Selecting from crystals of space group P2/m by net spin moment per atom

Among 9 crystals of space group P2/m, we want one with a net spin moment per atom of 1.178 μB, give or take 0.050 μB. The calculations use r2SCAN in VASP and treat one candidate per run. The table below lists the volume per atom of every candidate, as known from earlier calculations.

\begin{tabular}{lr}
\hline
candidate & volume per atom (Å³) \\
\hline
MnNiPdPt & 13.968 \\
MnGaTe2I & 31.642 \\
MnGaSe2I & 27.306 \\
MnGaS2I & 24.912 \\
Al7Co3Ni2Pt2 & 12.463 \\
CrNiPdPt & 13.927 \\
Li4CrFe3O8 & 8.973 \\
FeNiPdPt & 13.523 \\
VCuBr2F & 20.450 \\
\hline
\end{tabular}

The search is guided by a trend seen in earlier results for crystals of space group P2/m. Those with a larger volume per atom mostly have a smaller net spin moment per atom.

The search begins with CrNiPdPt, whose net spin moment per atom is 1.106 μB. Since the value is too low, we pick FeNiPdPt, whose volume per atom is smaller at 13.523 Å³. The calculation gives 1.155 μB. This crystal therefore meets the target of 1.178 μB, and the search is complete after two runs.